Calculations with PBE in FLEUR are used to find which of 16 crystals that contain bismuth has an effective hole mass of 1.34 mₑ, within 0.07 mₑ. They are made for one candidate at a time. The crystal structures had been relaxed beforehand with another method, PBEsol.

We begin from the band gap of the candidates, available from earlier calculations and listed below.

| candidate | structure | band gap (eV) |
|---|---|---|
| ScAlBi2O6 | R-3 | 2.700 |
| NaBiTeSe | P3m1 | 0.846 |
| AlBiO3 | R-3c | 2.563 |
| Li2NbBiO6 | R-3 | 1.493 |
| ZrCoBi | half-Heusler | 1.019 |
| ScAl2BiO6 | P-3m1 | 1.988 |
| LiTl2BiCl6 | P4/mmm | 1.614 |
| LiBiO2 | I4_1/amd | 0.459 |
| Rb2KBiF6 | Fm-3m | 4.778 |
| Mg3BiH3 | Pm-3m | 1.093 |
| Li3Bi | Fm-3m | 0.381 |
| Ba3Bi2O6 | I4/mmm | 0.386 |
| TlBiI4 | Cmmm | 0.836 |
| CaMg2BiP | P3m1 | 0.643 |
| Cs2AgBiI4Br2 | I4/mmm | 0.801 |
| LuBi2ClO4 | P4/mmm | 1.260 |

The choice is guided by what earlier results show for crystals that contain bismuth: a larger band gap usually comes with a larger effective hole mass.

Starting with AlBiO3, we find an effective hole mass of 1.05 mₑ.

Since the value is too low, the next candidate is ScAlBi2O6, with a larger band gap of 2.700 eV. Its result is 1.34 mₑ.

Since the result is within the tolerance, the search has found its crystal.